### Adjusting strain along [100] under uniaxial stress to reach a target volume per atom for HfCd2Cu4SnS8 (Amm2)

At which strain along [100] under uniaxial stress does the volume per atom of HfCd2Cu4SnS8 (Amm2) come to 20.667 Å³ within 0.009 Å³? This was determined from a series of PET-MAD-S 1.6+D3(BJ) calculations performed with UPET. Runs are available at -1.6, -0.8, 0, +0.8 and +1.6 % and at no other settings.

Starting at 0 %, we obtain 20.727 Å³. The current value is too high. As stretching a crystal usually gives it more volume, the appropriate next setting is -0.8 %, and this yields 20.690 Å³. A straight line through the last two runs reaches the target at about -1.30 %. The nearest available setting is -1.6 %, which gives 20.647 Å³. Settings -1.6 % and -0.8 % are adjacent among those available, and the target of 20.667 Å³ lies between their results, yet neither result falls within the tolerance. The closer of the two is -1.6 %, with 20.647 Å³. A linear interpolation between the two results reaches the target at about -1.23 %.